Which of 8 crystals of two elements has a density of states near the Fermi level of 0.54 states/eV per atom, to within 0.02 states/eV per atom? We calculate the density of states near the Fermi level with LDA in Quantum ESPRESSO 7.5, one candidate at a time. The geometries used here come from an earlier relaxation with PBE+D3(BJ).

For each candidate the mean atomic mass is known in advance, as shown in the following table.

```
candidate          mean atomic mass (u)
CoS (P4/nmm)                      45.50
PdTe2 (CdI2 type)                120.54
VCl3 (R-3)                        39.32
PtTe2 (CdI2 type)                150.09
CuS (P4/nmm)                      47.80
CuSe (P4/nmm)                     71.26
NiTe2 (CdI2 type)                104.63
NbS2 (R-3m)                       52.34
```

In earlier results for crystals of two elements, candidates with a higher mean atomic mass have mostly had a lower density of states near the Fermi level, which points the search in a useful direction.

For the first candidate, VCl3, the calculation gives 0.97 states/eV per atom. The result lies above the target. We therefore move to PdTe2, with a higher mean atomic mass of 120.54 u, and obtain 0.48 states/eV per atom. A linear estimate based on the last two results suggests a mean atomic mass of about 110.59 u. We therefore calculate NiTe2, whose mean atomic mass of 104.63 u is the nearest remaining, and find 0.54 states/eV per atom. So this crystal is the answer, matching 0.54 states/eV per atom closely enough.